The aim here is to find, among 11 crystals of space group Pm that contain nitrogen, one with a band gap of 1.94 eV to within 0.10 eV. Each candidate is calculated in turn using r2SCAN in VASP 6.6.1. The table below summarizes what earlier calculations give for the mean nearest-neighbour distance of each candidate.

```
candidate     mean nearest-neighbour distance (Å)
AlIn3AsN3                                  2.0951
Sc2Al3B3N8                                 1.7200
SiSn5N8                                    1.9486
AlIn7N8                                    2.0878
GaAl3N4                                    1.8929
Al5InP4N2                                  2.1148
Ta8CN7                                     2.0505
ZrHfTi2Mo2N6                               2.1132
ZrZnAl2N4                                  1.9219
TiRuWN3                                    2.0553
ScAlGaInN4                                 1.9603
```

Earlier work on crystals of space group Pm that contain nitrogen suggests a helpful rule for them: where the mean nearest-neighbour distance is larger, the band gap is mostly smaller. This guides the choice.

1. First up is ZrZnAl2N4, which gives 2.92 eV.
2. With the result above the target, we try TiRuWN3, whose mean nearest-neighbour distance of 2.0553 Å is larger. Its result is 0.00 eV.
3. A linear estimate from the last two results points to a mean nearest-neighbour distance near 1.9667 Å. The nearest remaining candidate is ScAlGaInN4, at 1.9603 Å, which yields 2.44 eV.
4. The last result is too high, which points to a crystal with a larger mean nearest-neighbour distance. For Ta8CN7, with 2.0505 Å, we get 0.00 eV.

The search ended without a match. Going by the results so far and the rule that guided the search, the wanted crystal should have a mean nearest-neighbour distance between 1.9603 Å and 2.0505 Å, but none of the untried candidates falls in that range. The closest result was that of ScAlGaInN4, at 2.44 eV.